For Pb3Se2S (Immm), which biaxial strain in the (001) plane gives a mean nearest-neighbour distance of 3.044 Å? Within 0.002 Å is close enough. Calculations with r2SCAN+rVV10 in the unnamed plane-wave code will tell. Calculations can be run at 0, +1.2, +2.4 and +3.6 %, and at no other setting.

At 0 %, the starting point, the value is 3.011 Å.
So far the value is too low. Since stretching a crystal usually moves its atoms apart, the search moves to +1.2 %. The result is 3.022 Å.
A linear estimate from the last two points puts the target near +3.6 %. We run at +3.6 %, the closest setting on offer, and get 3.044 Å.
The result falls within the tolerance. No further runs are needed.

The following table gathers the runs just described. The order is that in which they were made.

| strain (%) | mean nearest-neighbour distance (Å) |
|---|---|
| 0 | 3.011 |
| 1.2 | 3.022 |
| 3.6 | 3.044 |